The task is to find, among 13 films with (100) faces, one with an electron affinity of 4.59 eV ± 0.10 eV. Candidates are calculated one after another with PW91 in SIESTA. Before these calculations, the crystal structures had been relaxed with PBE. For each candidate, the table lists the band gap obtained in earlier calculations.

```json
[
  {"candidate": "Ga2InN3(100)", "crystal structure": "Cmc2_1", "film": "10.0 Å", "band gap (eV)": 1.222},
  {"candidate": "SiGe2(100)", "crystal structure": "Pmn2_1", "film": "8.0 Å, H-capped", "band gap (eV)": 1.356},
  {"candidate": "CsClO3(100)", "crystal structure": "Pmn2_1", "film": "9.8 Å", "band gap (eV)": 5.178},
  {"candidate": "KAlF4(100)", "crystal structure": "I-4m2", "film": "18.3 Å", "band gap (eV)": 6.101},
  {"candidate": "CaMg2Sn2S5(100)", "crystal structure": "I4/mmm", "film": "8.0 Å", "band gap (eV)": 1.440},
  {"candidate": "GaTlTeSe(100)", "crystal structure": "P4/mbm", "film": "8.5 Å", "band gap (eV)": 0.808},
  {"candidate": "HfGeO4(100)", "crystal structure": "Cmmm", "film": "9.9 Å", "band gap (eV)": 0.417},
  {"candidate": "Si2PbC3(100)", "crystal structure": "Imm2", "film": "6.5 Å", "band gap (eV)": 0.263},
  {"candidate": "Mg5ZnO6(100)", "crystal structure": "C2/m", "film": "9.0 Å", "band gap (eV)": 1.687},
  {"candidate": "HfO2(100)", "crystal structure": "Pca2_1", "film": "5.3 Å", "band gap (eV)": 4.040},
  {"candidate": "BaLi2Si(100)", "crystal structure": "Pmmn", "film": "9.3 Å", "band gap (eV)": 0.417},
  {"candidate": "LaAlO3(100)", "crystal structure": "I4/mcm", "film": "10.8 Å", "band gap (eV)": 3.734},
  {"candidate": "GaCuS2(100)", "crystal structure": "Pmn2_1", "film": "5.7 Å", "band gap (eV)": 1.069}
]
```

A guide for the search comes from earlier results for films with (100) faces. Within this group, a larger band gap mostly goes with a smaller electron affinity.

Mg5ZnO6(100) is calculated first, and its electron affinity is 2.52 eV. The value is too low, so the search turns to a smaller band gap: Si2PbC3(100), at 0.263 eV, gives 4.68 eV. This crystal is the one that was looked for, so the search ends here.